The search is for a crystal among 11 crystals that contain zinc whose band gap is 3.282 eV within 0.090 eV. Calculations with LDA in GPAW 26.7.0 are done for one candidate at a time. Prior to these calculations, the geometries were relaxed using another method, r2SCAN.

The following table lists the mean atomic mass of the candidates, which is known beforehand.

```
candidate     structure  mean atomic mass (u)
Cu2ZnSnSe4        I-42m                    78
ZnCdSiGeO6           Pc                    37
ZnO            wurtzite                    41
ZnBeSe2          Pmc2_1                    58
ZnAg2SiS4            Pc                    55
HfZn3Al3           R-3m                    65
ZnGa2GeO6         P-6m2                    37
Zn2Cd2TeSeS2         Pm                    78
ZnBePb2As4        I-42m                    99
ZnSn2O3            C2/m                    58
K6ZnCdH10         I-42m                    23
```

Among crystals that contain zinc, band gap mostly falls as mean atomic mass rises according to earlier results. This trend was used to pick the next candidate. ZnAg2SiS4 was calculated first and gives 1.510 eV. The value is too low. A candidate with a lower mean atomic mass, K6ZnCdH10 at 23 u, was calculated next and yields 3.293 eV. This crystal meets the tolerance and is the one that was looked for.